At which share of P replaced by As does the density of MgGeP2 (I-42d) reach 3.417 g/cm³, within 0.060 g/cm³? This question is answered by calculations with MACE-MPA-0 in MACE. Runs are available at 0, 25, 50, 75 and 100 % and at no other settings.

The first run, at 100 %, gives 3.996 g/cm³.

An initial value above the target, obtained at the limit of the range, left settings on only one side to try. Next was 50 %: 3.537 g/cm³.

Since the previous step did not go far enough, the search continues at 25 %, with the result 3.260 g/cm³.

The search ends without a setting that meets the tolerance. Between the neighbouring settings 25 % and 50 % the result passes the target of 3.417 g/cm³, yet both results lie outside the tolerance. The best available is 50 %, which gives 3.537 g/cm³, and a straight-line estimate puts the target at about 39 %.